Goal: find the pressure at which the density of Au8S (F-43m) reaches 15.8 g/cm³, within 0.1 g/cm³. Calculated with r2SCAN in VASP. We can compute at 0, 2, 4 and 6 GPa and at no other settings.

Run 1, at 4 GPa, gives 15.5 g/cm³. So far the value is too low. We know that pressure raises the density. That points to 6 GPa, which gives 15.8 g/cm³. This meets the target of 15.8 g/cm³. Done after two runs.